## Searching crystals of space group Pm-3m for a given shear modulus

There are 11 candidates, all crystals of space group Pm-3m. The goal is a shear modulus of 74.0 GPa, with a tolerance of 3.0 GPa. Calculations use SevenNet-l3i5 in SevenNet, one crystal at a time.

Earlier calculations give the formation energy of each candidate:

| candidate | formation energy (eV/atom) |
|---|---|
| La3YO | −1.11 |
| Cd3SiO | 0.00 |
| Mg4N | −0.13 |
| VMn3N | −0.24 |
| ZnCu3O4 | −0.64 |
| CoRu2Sn | 0.14 |
| CoNi3Cu8 | 0.43 |
| Co4N | 0.03 |
| Ce3ZrO8 | −3.39 |
| Ca3ZnO4 | −2.49 |
| Sc3InN | −1.16 |

The choice is guided by earlier results for crystals of space group Pm-3m. There, a higher formation energy usually means a lower shear modulus.

First up: Mg4N, with a calculated shear modulus of 31.6 GPa. That is too low. The next candidate has a lower formation energy: La3YO, at −1.11 eV/atom. It gives 15.4 GPa. La3YO breaks the rule of thumb. Its result lies further from the target. So the formation energy is not all that counts. Being below the target, the result points toward a lower formation energy, so we calculate Ce3ZrO8 (−3.39 eV/atom) and find 75.6 GPa. This crystal fits the requirement. No further candidates are needed.